**Selecting from crystals of three elements by band gap**

The candidates are 10 crystals of three elements. The goal is a band gap of 5.3 eV, within 0.2 eV. Each candidate is calculated separately with r2SCAN+D3(BJ) in GPAW. Structure relaxation was done in a separate step with PBEsol.

For all candidates, the mean atomic mass is known in advance. It is listed in the following table.

```
candidate         mean atomic mass (u)
AlAsO4 (I-4)                      27.7
Ge2SiN4 (R3m)                     32.8
AlPO4 (I-4)                       20.3
Ga3AsP2 (Imm2)                    57.7
BaAl2Ga2 (Imm2)                   66.1
InBP2 (P3m1)                      46.9
CaBrF (P4/nmm)                    46.3
Hg2TeSe (P-4m2)                  151.9
Ga4Sb3As (P-43m)                  89.9
Ca4SO3 (Pm-3m)                    30.0
```

Earlier results for crystals of three elements show that those with a higher mean atomic mass mostly have a smaller band gap. This guides the choice of candidates.

The search starts with Ge2SiN4. The result is 2.5 eV. The result lies below the target. The search moves to a lower mean atomic mass. The next candidate is AlPO4, with 20.3 u. It yields 6.4 eV. Fitting a straight line to the last two results gives a mean atomic mass of about 23.8 u. Of the candidates left, AlAsO4 is closest, with 27.7 u. It yields 5.2 eV. The sought crystal has been found. No further candidates are checked.